In this example we search for a value of the biaxial strain in the plane normal to [001]. At that value, the pressure of Ag (fcc) should be 1.2 GPa, give or take 0.2 GPa. We use LDA in the unnamed plane-wave code for every run. Only the following settings can be chosen for a run: -3, -2.5, -2, -1.5, -1, -0.5, +0.5, +1, +1.5, +2, +2.5 and +3 %.

At +2 %, the first calculation yields -1.1 GPa.

The current value is too low. Here the physics helps, since stretching a crystal lowers the pressure in it. The next setting is therefore -0.5 %. It gives 0.4 GPa.

The last two runs define a straight line. That line hits the target near -1.83 %. We run at -2 %, the nearest setting, and obtain 1.8 GPa.

A linear estimate from the last two runs points to about -1.36 %. We cannot use that exact value. The closest setting is -1.5 %, and it gives 1.3 GPa.

That is what we wanted. The target of 1.2 GPa is reached within the tolerance, and the search ends after four runs.